The target is a band gap of 1.04 eV, within 0.10 eV, among 10 crystals that contain sodium. Calculations with PBEsol in VASP were done for one candidate at a time. Earlier calculations give the mean nearest-neighbour distance for every candidate, as shown in the following table.

| candidate | structure | mean nearest-neighbour distance (Å) |
|---|---|---|
| NaLiSi4N6 | Cm | 1.80 |
| Na5BrCl4 | R-3m | 2.82 |
| Cs2NaSbCl6 | P4/mmm | 2.86 |
| Na2MoO4 | spinel | 1.95 |
| NaSbF6 | Fm-3m | 1.95 |
| Na3S2O | P3 | 2.08 |
| Na4MgAg | I422 | 3.11 |
| NaLi3O4 | C2/m | 1.79 |
| NaMgVO4 | Cmcm | 1.82 |
| Na2AgI3 | P-3m1 | 3.10 |

Earlier results for crystals that contain sodium show that those with a larger mean nearest-neighbour distance mostly have a smaller band gap, and this was used to guide the choice of candidates. The first candidate is NaLiSi4N6, and its band gap comes out as 4.50 eV. As this is too high, a crystal with a larger mean nearest-neighbour distance was needed, and Cs2NaSbCl6, at 2.86 Å, gives 1.06 eV. The result is within the tolerance of the target, which means this is the crystal being looked for. The search took two runs.